**Search over biaxial strain in the (001) plane for a target mean nearest-neighbour distance in AuTe2I (Pmma)**

The task for AuTe2I (Pmma) is to find the biaxial strain in the (001) plane that brings its mean nearest-neighbour distance to 2.86 Å, within 0.01 Å, using r2SCAN calculations in the unnamed plane-wave code. Runs can be done at -2.4, -1.2, 0, +1.2 and +2.4 % only.

A first run is made at 0 % and gives 2.89 Å. Because stretching a crystal usually moves its atoms apart, a value that is too high means stepping toward -2.4 %. Result: 2.86 Å. This meets the tolerance. Search finished.